Among 10 phosphorus-doped crystals that contain sulfur, we looked for one with a substitution energy of 1.2 eV, within 0.1 eV. The substitution energy was calculated with MACE-MPA-0 in MACE, candidate by candidate.

Each candidate had a change in volume per atom from previous calculations. These values are listed below.

| candidate | crystal structure | defect | change in volume (%) |
|---|---|---|---|
| HfSeS | R3m | P-doped, cell of 24 atoms | 0.1 |
| LiScS2 | R-3m | P-doped, cell of 52 atoms | 0.4 |
| MnS | R-3m | P-doped, cell of 28 atoms | −1.1 |
| MgCo2S4 | spinel | P-doped, cell of 28 atoms | 0.3 |
| Ta5AuS | F-43m | P-doped, cell of 28 atoms | 0.0 |
| Sn2Pb2SeS3 | R3m | P-doped, cell of 32 atoms | −0.7 |
| Cd3Hg2Se2S3 | R3m | P-doped, cell of 40 atoms | 0.1 |
| Pb4TeSe2S | Pmmm | P-doped, cell of 32 atoms | −0.5 |
| MgZn3TeS3 | P3m1 | P-doped, cell of 32 atoms | −2.5 |
| Cu3AsS4 | Pmn2_1 | P-doped, cell of 32 atoms | −1.3 |

Among phosphorus-doped crystals that contain sulfur, a larger change in volume per atom had mostly gone with a higher substitution energy in earlier results. We used this to choose.

We started with P-doped LiScS2. It gave 2.3 eV. The result was above the target. We chose P-doped Sn2Pb2SeS3, whose change in volume per atom was smaller at −0.7 %. It gave 1.1 eV. This was the one. It met the target of 1.2 eV, and the search ended after two runs.